We want to know at which pressure the mean nearest-neighbour distance of AlBN2 (P-6m2) comes to 1.653 Å, allowing a deviation of 0.001 Å. Calculations with PBE+D3(BJ) in Quantum ESPRESSO 7.5 give the answer. Calculations are available at 0, 1, 2 and 4 GPa and at no other settings.

As a starting point, we take 0 GPa. The result is 1.657 Å. To correct a value that is too high, we use the fact that pressure usually brings the atoms closer together. This leads to 1 GPa, and the run gives 1.655 Å. A linear estimate from the last two runs puts the target near 2.0 GPa. The nearest setting we can use is 2 GPa. It gives 1.653 Å. That is close enough to 1.653 Å, and no further runs are needed.

Here is an overview of all the runs, given in the same order as they were made.

```
pressure (GPa)  mean nearest-neighbour distance (Å)
0                                             1.657
1                                             1.655
2                                             1.653
```